**Biaxial strain in the (11-20) plane required for a target density in BiFeO3 (R3c)**

This search finds the biaxial strain in the (11-20) plane for which BiFeO3 (R3c) reaches a density of 8.54 g/cm³, with a tolerance of 0.02 g/cm³. Runs use r2SCAN in the unnamed plane-wave code. Permitted settings for the runs are -2, -1, 0, +1 and +2 %. Intermediate values are not available.

The search begins at +2 %, with a result of 8.13 g/cm³. Stretching a crystal usually lowers its density. As the value is too low, +1 % is the next setting to try. It gives 8.24 g/cm³.

A linear estimate from the last two runs puts the target at about -1.7 %. The run at -2 %, the closest setting, gives 8.55 g/cm³. That meets the target within the tolerance. The search stops here after three runs.